Here the search runs over crystals, not settings: 12 crystals that contain chlorine, each calculated in turn with PBEsol in FLEUR, until one has an effective hole mass of 1.04 mₑ within 0.05 mₑ.

The table below lists the minimum direct gap of every candidate, taken from earlier calculations.

```
candidate,minimum direct gap (eV)
CsPbCl3 (cubic perovskite),1.821
K2TlBiCl6 (Fm-3m),1.702
Cs2YAgCl6 (P4/mmm),2.407
SrClF (P4/nmm),5.724
Cs2YAgCl6 (Fm-3m),4.041
ZrPCl (P-4m2),0.666
KCl (rock salt),5.102
K4Br3Cl (Im-3m),4.150
Ag2ICl (P3m1),0.811
SrCl2 (fluorite),5.341
NaAgCl2 (P4/mmm),3.272
InCl (Cmcm),1.044
```

We can use a trend from earlier results: in crystals that contain chlorine, a larger minimum direct gap usually comes with a larger effective hole mass.

The first candidate is Cs2YAgCl6 (P4/mmm), with an effective hole mass of 0.54 mₑ. The result is below the target, so we move to a larger minimum direct gap. The crystal Cs2YAgCl6 (Fm-3m), at 4.041 eV, gives 0.84 mₑ. A linear estimate from the last two results points to a minimum direct gap near 5.130 eV. The closest remaining candidate is KCl, at 5.102 eV, which gives 1.58 mₑ. From the last two results, a linear estimate gives a minimum direct gap of about 4.328 eV. We take K4Br3Cl, the nearest remaining crystal at 4.150 eV, and get 1.02 mₑ. K4Br3Cl meets the target with 1.02 mₑ, after four runs.